The task is to find, among 9 crystals of space group P-3m1, a crystal with a mean nearest-neighbour distance of 2.116 Å within 0.020 Å. We calculate one candidate after another with MACE-MPA-0, using MACE 0.3.16. Each candidate comes with a known mean atomic mass, listed in the table below.

\begin{tabular}{lr}
\hline
candidate & mean atomic mass (u) \\
\hline
CoNiPd & 74.68 \\
Rb4AuRhC4 & 68.98 \\
Pt3SnTe8 & 143.73 \\
Fe5CoTe6 & 91.98 \\
MnFe2Ni9 & 57.91 \\
IrRu & 146.64 \\
La2YTi3O9 & 43.62 \\
CuIr & 127.88 \\
LiTiSe2 & 53.19 \\
\hline
\end{tabular}

Earlier results show a trend for crystals of space group P-3m1. When their mean atomic mass is higher, their mean nearest-neighbour distance is mostly larger as well, so I let this guide the choice.

We start with CuIr, whose mean nearest-neighbour distance comes out at 2.615 Å. Because the result is too high, we move to a lower mean atomic mass and choose La2YTi3O9 (43.62 u). Its result is 2.113 Å. At 2.113 Å, La2YTi3O9 matches the target of 2.116 Å within the tolerance. In all, we make two runs.